# A crystal with a target band gap among crystals of space group Cmcm

Which of 14 crystals of space group Cmcm has a band gap of 2.510 eV, within 0.200 eV? I worked through them one at a time with LDA calculations in GPAW 26.7.0. Before these calculations, the geometries had already been relaxed with PBE.

These are the candidates and their mean atomic mass, which I already had.

```
candidate   mean atomic mass (u)
KZrCuS3                       48
HgIrO3                        88
ZrNi                          75
MgTi2O5                       25
SrCuBiS3                      76
LiH2ClO                       12
ZrTlCuS3                      76
NaH2ClO                       15
ScBiSeO2                      73
NaHO                          13
CdIrO3                        71
Ga2Tl2Te3S                   120
SrPb                         147
SrZnTeO                       74
```

For crystals of space group Cmcm, earlier results show that those with a higher mean atomic mass mostly have a smaller band gap, so I used that to guide the choice.

I began with ZrNi. Its band gap comes out at 0.000 eV. The value is too low, so NaHO is tried next for its lower mean atomic mass of 13 u. It gives 2.612 eV. So this is the crystal I was looking for.